For W2Mo2Si7Ge (P4mm), the biaxial strain in the (001) plane yielding an in-plane stress of 5.418 GPa to within 1.000 GPa is sought. PBE calculations with VASP are used for this purpose. Runs could be performed at -2.4, -1.2, +1.2 and +2.4 % only.

The search is started at +2.4 %, where 10.184 GPa is obtained.

+1.2 % was tried next, because the value so far was too high and more stretching needs more tensile stress. It gave 5.352 GPa.

The target of 5.418 GPa is thus met within the tolerance, and no further runs were required.